Using PBEsol in the unnamed plane-wave code, we search for the strain along [100] under uniaxial stress that gives HfGeSe4 (I4_1/a) a density of 6.99 g/cm³, within 0.01 g/cm³. The settings available for the runs were -1.2, 0, +1.2 and +2.4 %, and no others.

The search begins at 0 %, with a result of 7.05 g/cm³. The value so far is too high. Since stretching a crystal usually lowers its density, the next setting should lie on the side that corrects this, so we try +1.2 %, which gives 7.02 g/cm³. The straight line through the last two points meets the target at roughly +2.4 %. At +2.4 %, the closest available setting, the result is 6.99 g/cm³. The result at +2.4 %, 6.99 g/cm³, is close enough to 6.99 g/cm³, and the search ends after three runs.